## Screening of crystals of space group P6_3/mmc that contain carbon by maximum zone-centre phonon frequency without LO shift

This section describes a search among 13 crystals of space group P6_3/mmc that contain carbon for a maximum zone-centre phonon frequency without LO shift of 559.24 cm⁻¹, with a tolerance of 10.00 cm⁻¹. Calculations are performed with SevenNet-0 in SevenNet, one candidate at a time.

Below, each candidate is listed with its bulk modulus from earlier calculations.

```
candidate   bulk modulus (GPa)
Ti2Mo2SiC3                 221
ZrW3C2                     208
Zr2TiC                     105
Ti3Al3C5                   199
Zr2CO                      195
TiW3C2                     173
Ta3Al3C5                   209
Nb3Al3C5                   204
Zr2GaC                     120
Zr2SeC                     134
Hf2GaC                     123
Zr2TeC                     125
Zr2TaC                     152
```

For crystals of space group P6_3/mmc that contain carbon, it is known from earlier results that a higher bulk modulus is mostly accompanied by a higher maximum zone-centre phonon frequency without LO shift. This trend is used to select the next candidate.

1. A first calculation is made for Nb3Al3C5, yielding 769.69 cm⁻¹.
2. This result is above the target, so a crystal with a lower bulk modulus is taken next: Zr2SeC, whose bulk modulus is 134 GPa. It gives 415.12 cm⁻¹.
3. Drawing a straight line through the last two points, the target should sit near a bulk modulus of 162 GPa. Zr2TaC is nearest among those left, with 152 GPa, and comes out at 554.47 cm⁻¹.

This crystal is therefore accepted as the one looked for, and the search is concluded.